**Searching among crystals that contain fluorine for a wanted volume per atom**

The goal is to find which of 13 crystals that contain fluorine has a volume per atom of 13.085 Å³, within 0.600 Å³. The volume per atom is calculated with PET-MAD-S 1.6 in UPET, one candidate at a time. The mean atomic mass does not need to be calculated. The table lists it for every candidate.

```
candidate     structure  mean atomic mass (u)
AlH2F            P4/mmm                  12.0
Li4AsF             R-3m                  20.3
Mg4Cl5F3          P-43m                  27.6
Ga4N3F3              C2                  37.8
CsKF2            P4/mmm                  52.5
La3Si2F           P-4m2                  82.0
Ba2Cd2BiAsF2     P2_1/m                 102.7
Al2InF9           P-3m1                  28.3
CaSiF6            Fm-3m                  22.8
KBrF4            I4/mcm                  32.5
MgZnF4         I4_1/amd                  27.6
CuSnPF           P4/mmm                  58.1
ZrPdF6              R-3                  39.0
```

The choice of candidate follows earlier results. For crystals that contain fluorine, the mean atomic mass and the volume per atom mostly rise together.

First, MgZnF4 is calculated. The result is 10.157 Å³. The value lies below the target. A crystal with a higher mean atomic mass is therefore next. This is ZrPdF6, at 39.0 u. The result is 14.752 Å³. The last two results define a straight line. On this line, the target lies at a mean atomic mass of about 34.9 u. The next candidate is KBrF4, with 32.5 u. It gives 17.469 Å³. With KBrF4, the search moved in the wrong direction. This goes against the rule of thumb. Other things besides the mean atomic mass must matter. The next step follows. Since the value is too high, the search moves to a lower mean atomic mass. The next candidate is Al2InF9, with 28.3 u. It gives 13.498 Å³. This crystal meets the target. No further candidates need to be checked.